For Ti3GeC2 (P6_3/mmc), the biaxial strain in the (0001) plane is to be found at which the strain normal to the plane comes to 0.5 % ± 0.1 %. Each setting is calculated with PBEsol in GPAW. Calculations are available only at the following settings: -1.6, -0.8, +0.8 and +1.6 %.

At +0.8 %, the starting point, the calculation gives -0.5 %.

Because a crystal that is stretched in a plane usually gets thinner across it, a result that is too low tells us which side to search next. The protocol takes -1.6 % and obtains 1.0 %.

Assuming a straight-line dependence through the last two runs, the target would be met at about -0.80 %. At -0.8 %, the nearest available setting, the result is 0.5 %.

The deviation from the target is now within the tolerance. The search therefore ends after three runs.